The task is to find the pressure at which KLiSn4Cl10 (I422) has a density of 3.82 g/cm³, to within 0.03 g/cm³. The density is calculated with r2SCAN in VASP. Only the settings 0, 1.5, 3 and 4.5 GPa are available for the runs, so the answer has to be one of these.

A first run is made at 0 GPa, and it gives 3.37 g/cm³.

It is known that pressure raises the density. Since the value so far is too low, this points the search toward 1.5 GPa, and that setting gives 3.63 g/cm³.

A linear estimate based on the last two runs gives about 2.6 GPa. Running at the nearest setting, 3 GPa, yields 3.82 g/cm³.

This meets the target of 3.82 g/cm³ within the tolerance, and the search ends.